We look for the biaxial strain in the (0001) plane that brings the density of LiFePO4 (R-3) to 3.051 g/cm³ within 0.009 g/cm³, calculating with PBE in Quantum ESPRESSO. We can perform runs at 0, +1.5, +3 and +4.5 %, but at no other settings.

The first run, at 0 %, gives 3.177 g/cm³. The value so far is too high. Since stretching a crystal usually lowers its density, the next run moves to +1.5 %, which gives 3.115 g/cm³.

From the last two results a linear estimate of +3.0 % follows. The nearest available setting to this is +3 %, which gives 3.053 g/cm³. This value satisfies the tolerance, so the protocol stops at this point.

To close the protocol, the runs are listed below in the same order in which they were made.

| strain (%) | density (g/cm³) |
|---|---|
| 0 | 3.177 |
| 1.5 | 3.115 |
| 3 | 3.053 |